Which of the crystals of two elements has the wanted extinction coefficient at 589 nm?

We have 8 crystals of two elements and want one with an extinction coefficient at 589 nm of 2.695, within 0.100. The extinction coefficient at 589 nm is calculated for one candidate at a time, with rev-vdW-DF2 using VASP.

The table below lists the band gap of each candidate, taken from earlier calculations.

```
candidate   structure  band gap (eV)
SiS2        CdI2 type            1.3
SiO2        CdI2 type            6.0
GeH4             C2/c            1.5
SnS2         P6_3/mmc            0.0
GeH4       P2_12_12_1            5.6
Ge2O3             R-3            3.0
Se2C         P6_3/mmc            0.0
SnS              Cmcm            0.3
```

In earlier results for crystals of two elements, the band gap and the extinction coefficient at 589 nm have mostly moved in opposite directions, so that a larger band gap usually means a lower extinction coefficient at 589 nm. We follow this pattern when choosing the next candidate.

We begin with GeH4 (P2_12_12_1). Its extinction coefficient at 589 nm comes out as 0.000.

As the value falls short of the target, a crystal with a smaller band gap is chosen next. This is SnS, at 0.3 eV, and the result is 2.739.

Since the result lies within the tolerance of the target, this is the crystal we were searching for.